Goal: find the biaxial strain in the (001) plane that gives Fe14CoNi (Cmmm) a volume per atom of 11.47 Å³, to within 0.02 Å³. Method: EAM in LAMMPS. The available settings are -1.5, -1, -0.5 and 0 %. No other values can be run.

At 0 %, the first run gives 11.67 Å³. We try -0.5 % next, because the value is too high and stretching a crystal usually gives it more volume. The run gives 11.60 Å³. The linear estimate from the last two runs is about -1.43 %. We take -1.5 %, the closest available setting. The result is 11.44 Å³. The target lies between the results at -1.5 % and -0.5 %. So the next run is at -1 %, between the two. It gives 11.52 Å³. The neighbours -1.5 % and -1 % enclose the target of 11.47 Å³. Still, neither result is within the tolerance. The best available setting is -1.5 %, with 11.44 Å³. A linear estimate places the target at roughly -1.31 %.